## The volume per atom of ZrTi3O8 (C222) as a function of biaxial strain in the (010) plane

The question here: at what biaxial strain in the (010) plane does the volume per atom of ZrTi3O8 (C222) reach 12.32 Å³, within 0.01 Å³? We answer it with r2SCAN calculations in the unnamed code. Calculations can be done at 0, +0.8, +1.6 and +2.4 % and at no other settings.

The first run, at +0.8 %, gives 12.19 Å³.

So far the result is too low. We know that stretching a crystal usually gives it more volume. That points us to +2.4 %, and this run gives 12.33 Å³. That meets the target, so we stop after two runs.